Sought among 9 crystals that contain sulfur: a c-axis lattice thermal conductivity at 300 K of 12.1 W/(m K), within 0.3 W/(m K). Candidates are calculated one at a time with PBEsol in VASP. Each candidate's Debye temperature is already known from earlier calculations:

| candidate | structure | elastic Debye temperature (K) |
|---|---|---|
| Y2SO2 | P-3m1 | 490.25 |
| Mg2SeS | R-3m | 462.16 |
| Cd3Te2S | P3m1 | 172.73 |
| Ga2CdS4 | I-4 | 279.16 |
| Zn2TeS | P-4m2 | 270.72 |
| Zn2BeS3 | R3m | 417.40 |
| ZnCd2S3 | P3m1 | 248.17 |
| GaAsS4 | I-4 | 237.87 |
| ZnAgPS4 | I-4 | 262.65 |

In earlier results for crystals that contain sulfur, Debye temperatures and c-axis lattice thermal conductivities at 300 K mostly rise together: a higher Debye temperature usually means a higher c-axis lattice thermal conductivity at 300 K. This guides the choice. The first candidate, ZnAgPS4, gives 2.3 W/(m K). Below the target, so a higher Debye temperature is tried next. Mg2SeS, at 462.16 K, gives 5.8 W/(m K). Since the result falls short, the next pick has a higher Debye temperature: Y2SO2 at 490.25 K, yielding 12.1 W/(m K). Match found after three runs: this crystal meets 12.1 W/(m K) within tolerance.